For TiTa2PbSe8 (Cm), we search for the biaxial strain in the (001) plane that brings the mean nearest-neighbour distance to 2.465 Å, allowing a deviation of 0.001 Å. All runs use PBEsol in GPAW. Only the following settings are available for runs: 0, +0.8, +1.6 and +2.4 %.

We begin at 0 % and obtain 2.460 Å.

Because stretching a crystal usually moves its atoms apart, a result that is too low points toward +0.8 %. Running at +0.8 %, we obtain 2.465 Å.

We have reached the target of 2.465 Å within the tolerance, which ends the search.